The aim is to find which of 12 point defects in crystals that contain gallium has a substitution energy of 2.71 eV, within 0.10 eV. The substitution energy is calculated for one candidate at a time, with rev-vdW-DF2 in VASP.

For each candidate, the distance to the site's neighbours is available from earlier calculations. The table that follows gives these values.

| candidate | crystal structure | defect | mean distance to neighbours (Å) |
|---|---|---|---|
| GaTe | P-6m2 | Br-doped, cell of 32 atoms | 2.745 |
| Ga3InSe4 | P3m1 | P-doped, cell of 32 atoms | 2.358 |
| GaInSe2 | P3m1 | Br-doped, cell of 32 atoms | 2.824 |
| Ga2TeSe | P6_3mc | Sb-doped, +0.8% biaxial strain in the (0001) plane, cell of 32 atoms | 2.636 |
| GaGe2SbTe5 | P3m1 | Si-doped, cell of 36 atoms | 2.953 |
| GaBP2 | R3m | Cd-doped, cell of 28 atoms | 2.416 |
| GaIn3Se4 | P3m1 | Zn-doped, cell of 32 atoms | 2.547 |
| GaInSeS | R3m | N-doped, cell of 32 atoms | 2.136 |
| Ga3InS4 | P3m1 | As-doped, cell of 32 atoms | 2.412 |
| GaSe | P-6m2 | W-doped, cell of 32 atoms | 2.445 |
| GaIn3Te2Se2 | P3m1 | Sb-doped, cell of 32 atoms | 2.801 |
| GaIn2SeS3 | P3m1 | Cd-doped, cell of 28 atoms | 2.713 |

Among point defects in crystals that contain gallium, a larger distance to the site's neighbours mostly goes with a lower substitution energy, as earlier results show. The search uses this to choose the next candidate. Sb-doped Ga2TeSe is calculated first. The result is 1.12 eV. A result that is too low calls for a smaller distance to the site's neighbours. The candidate P-doped Ga3InSe4 has 2.358 Å. It yields 1.18 eV. Being below the target, this calls for a candidate with a smaller distance to the site's neighbours. N-doped GaInSeS, at 2.136 Å, gives 2.74 eV. This value is within the tolerance. The search thus ends after three runs with this crystal.